The aim is to find which of 16 crystals that contain selenium has a mean nearest-neighbour distance of 2.509 Å, to within 0.030 Å. The mean nearest-neighbour distance is calculated with PET-OMAD-S in UPET 0.3.1, one candidate at a time.

The search is guided by the mean atomic mass, known for all candidates and given below.

```
candidate    structure  mean atomic mass (u)
Zn2SeS            Ima2                  60.4
Na2Cd3Se3S         R3m                  72.5
Hg5Se4S            R3m                 135.1
Na8Se3O          Pm-3m                  36.4
SrTi2SnSe6      P4/mmm                  77.6
SnTeSe            P3m1                 108.4
SnPb4TeSe4         R3m                 139.1
TlSe         rock salt                 141.7
Cd3Se2S           Immm                  87.9
Ca4Se3S          Pm-3m                  53.7
SnPb4Se5        I4/mmm                 134.2
Mg2Zn2CdSe5      I-4m2                  68.7
Zn6TeSe3S2          C2                  68.4
Ga4Te3Se3           Pm                  89.9
Cd3HgSe4         P-43m                 106.7
Pb3TeSe2        P2_1/m                 151.2
```

Earlier results for crystals that contain selenium show that those with a higher mean atomic mass mostly have a larger mean nearest-neighbour distance. This trend, which holds for crystals that contain selenium, guides the choice of candidates. Beginning with SnPb4TeSe4, the result is 3.045 Å. The result is above the target, which points to a crystal with a lower mean atomic mass. Zn2SeS, whose mean atomic mass is 60.4 u, gives 2.352 Å. A linear estimate from the last two results places the target at a mean atomic mass of about 78.2 u. The nearest remaining candidate is SrTi2SnSe6, at 77.6 u, which yields 2.663 Å. A straight line through the last two results puts the target at a mean atomic mass of about 69.1 u. Of the candidates left, Mg2Zn2CdSe5 comes closest (68.7 u), and it gives 2.506 Å. Being within the tolerance, this crystal satisfies the search, and no further candidates are examined.